### A hunt through crystals of space group I4mm for a given mean nearest-neighbour distance

Which of 14 crystals of space group I4mm has a mean nearest-neighbour distance of 2.7089 Å, within 0.0300 Å? We calculate the mean nearest-neighbour distance for one candidate at a time, with MACE-MPA-0 in MACE. Here are the candidates with their mean atomic mass, which is already known.

| candidate | mean atomic mass (u) |
|---|---|
| ZrHfVN3 | 60.4 |
| Sr3ZrHfO7 | 53.7 |
| Ca3HfGeO7 | 40.3 |
| EuPtGe3 | 113.0 |
| Al6Ni2PtRh2Ir | 72.7 |
| ZrSnPb2O6 | 72.0 |
| LaCo2SiGe | 71.5 |
| TiAlAg | 60.9 |
| SrSn2PbO6 | 62.8 |
| BaSr3Ta2In2O12 | 59.2 |
| Rb6PbO5 | 66.7 |
| LaCeTeO2 | 87.7 |
| TiCu2AgW | 93.3 |
| BaTi2PbO6 | 53.6 |

For crystals of space group I4mm, earlier results point one way. When the mean atomic mass is higher, the mean nearest-neighbour distance is mostly larger too. That helps decide which candidate to try.

First up is LaCo2SiGe, with a mean nearest-neighbour distance of 2.4848 Å. Too low. TiCu2AgW has a higher mean atomic mass, namely 93.3 u, so it comes next. It gives 2.7088 Å. This crystal is the one that was sought, and the search stops.